This memo reports a search among 10 crystals that contain indium for one with a formation energy of -1.39 eV/atom, to within 0.06 eV/atom. Candidates are calculated one after another with PET-OMAD-S using UPET. For each candidate, the volume per atom is already known from earlier calculations:

| candidate | volume per atom (Å³) |
|---|---|
| AlIn5As3P3 (P3m1) | 25.9 |
| YSc3In2N6 (Amm2) | 12.2 |
| LaIn3Si2 (P6/mmm) | 23.7 |
| In3SbP2 (P3m1) | 28.2 |
| In2AsP (F-43m) | 26.8 |
| GaIn4As5 (I-4m2) | 27.1 |
| YSc2InN4 (I4/mmm) | 12.4 |
| Sc4InBN6 (Cm) | 11.2 |
| In3BSb2As2 (Amm2) | 26.8 |
| Y2Sc6AlInN10 (P1) | 11.7 |

Among crystals that contain indium, a larger volume per atom has mostly gone with a higher formation energy in earlier results, and the search uses this as a guide.

Starting with In3SbP2 gives a formation energy of -0.11 eV/atom. Next, YSc2InN4, picked for its smaller volume per atom of 12.4 Å³ because the last value was too high. It returns -1.39 eV/atom. Target of -1.39 eV/atom met. This crystal is the one the search was after.